# Search over strain along [110] under uniaxial stress for a given mean nearest-neighbour distance in MnCoNi6 (P4/mmm)

This section looks for the strain along [110] under uniaxial stress at which the mean nearest-neighbour distance of MnCoNi6 (P4/mmm) is 2.39 Å, within 0.01 Å. All runs use PBEsol in VASP. Calculations can be carried out only at the following settings: -3, -2, -1 and 0 %.

A first run at 0 % yields 2.45 Å. So far the result is too high, and stretching a crystal usually moves its atoms apart. This points to −1 % as the next setting, which yields 2.44 Å.

Right direction, but not far enough yet. At −3 %, further along, the result is 2.39 Å. The search is complete, since this value is within the tolerance.

All runs described above are listed below in the order in which they were made.

```
strain (%)  mean nearest-neighbour distance (Å)
0                                          2.45
−1                                         2.44
−3                                         2.39
```